For TiRu (CsCl type), we want the biaxial strain in the (111) plane that gives a Fermi velocity of 6.008 ×10⁵ m/s within 0.020 ×10⁵ m/s. Calculations with PBE in VASP settle this. Keep in mind that runs can be done only at 0, +1.2, +2.4 and +3.6 %.

The search begins with a run at 0 %, which gives 6.339 ×10⁵ m/s. An extreme setting was used first, and the result was too high. The remaining candidates all lie on one side of it. Next is +2.4 %, with a result of 6.126 ×10⁵ m/s. A straight line through the two latest results hits the target at about +3.7 %. The closest setting is +3.6 %, with a result of 6.014 ×10⁵ m/s. This is within the tolerance, so the search ends here.